LiBi (P4/mmm): finding the pressure that gives a chosen lattice parameter c

At what pressure does the lattice parameter c of LiBi (P4/mmm) reach 4.0455 Å, within 0.0100 Å? Calculations with PBEsol in GPAW 26.7.0 answer this question. The settings open to calculation are 0, 1, 2 and 4 GPa.

The search starts at 1 GPa, where the value is 4.0997 Å. The current value is too high. Since pressure usually shortens the lattice parameters, the setting should move accordingly. The next run uses 4 GPa. Its value is 3.9461 Å.

By a linear estimate, the target lies at about 2.1 GPa. The closest setting we can use is 2 GPa, which gives 4.0390 Å. This lies within the tolerance. The search ends here.